Using LAMMPS and EAM, the lattice parameter b of 11 crystals of space group Cmme is calculated candidate by candidate until one reaches 4.783 Å within 0.020 Å.

For every candidate, the mean atomic mass is known in advance:

| candidate | mean atomic mass (u) |
|---|---|
| TiMo | 71.91 |
| WMo3 | 117.92 |
| FeMo | 75.90 |
| TiW | 115.85 |
| AuPt | 196.03 |
| TaWMo4 | 124.77 |
| Fe2Ni | 56.79 |
| TaW | 182.39 |
| AgW | 145.86 |
| FeCo | 57.39 |
| CoCu | 61.24 |

Since earlier results for crystals of space group Cmme show that a higher mean atomic mass mostly comes with a larger lattice parameter b, the mean atomic mass serves as a guide.

1. For WMo3, the first candidate, the result is 4.463 Å.
2. To bring the value up, the next candidate has a higher mean atomic mass: TaW (182.39 u). It returns 4.564 Å.
3. Too low, then. Next is AuPt, whose mean atomic mass of 196.03 u is higher, and it yields 4.783 Å.

This is the crystal we were looking for, so the search ends.